## Finding the right share of Hg replaced by Cd for a chosen density in HgTe (zinc blende)

The goal is a density of 7.292 g/cm³ for HgTe (zinc blende), give or take 0.100 g/cm³. The question is what share of Hg replaced by Cd gets there. We use PBE+D3 calculations in GPAW to find out. Runs were possible at a fixed set of settings only. These were 0, 25, 50, 75 and 100 %.

We start at 75 %. The result is 6.300 g/cm³. This falls short of the target. A single run cannot show the trend, so we test 100 %. It gives 5.797 g/cm³. A linear estimate puts the target at roughly 26 %. We try 25 %, the nearest setting, and get 7.287 g/cm³. The target is reached at 25 %, where the result is 7.287 g/cm³.